For 12 crystals of space group R-3m, the question is which one has a mean nearest-neighbour distance of 2.483 Å, give or take 0.010 Å. The mean nearest-neighbour distance of each candidate is calculated in turn with EAM in LAMMPS 22 Jul 2025. The mean atomic mass is already known for every candidate and is listed below.

```
candidate  mean atomic mass (u)
TiTaW2Mo4                122.54
Cu3Pb                     99.46
CoNi6Pt                   75.77
Co3Pd2                    77.93
Ni                        58.69
Fe4Co                     56.46
Fe3Pd                     68.49
TaMo                     138.45
W2Mo5                    121.06
Cu3Au                     96.90
Ag3Au2                   143.51
CoMo3                     86.70
```

Within crystals of space group R-3m, earlier results point to a larger mean nearest-neighbour distance for those with a higher mean atomic mass, in most cases. This serves as a guide in the search.

A first calculation for Cu3Au yields a mean nearest-neighbour distance of 2.559 Å. That is too high, so a crystal with a lower mean atomic mass comes next: Co3Pd2, with 77.93 u. It gives 2.583 Å. Contrary to the rule of thumb, Co3Pd2 took the value further from the target. Clearly mean atomic mass does not decide everything, and the search continues. Since the value is above the target, a candidate with a lower mean atomic mass is chosen: Fe4Co, at 56.46 u. Its result is 2.463 Å. A straight line through the last two results puts the target at a mean atomic mass of about 60.04 u. Of the remaining candidates, Ni comes nearest (58.69 u), and it gives 2.487 Å. This crystal is the one that was looked for, found after four runs.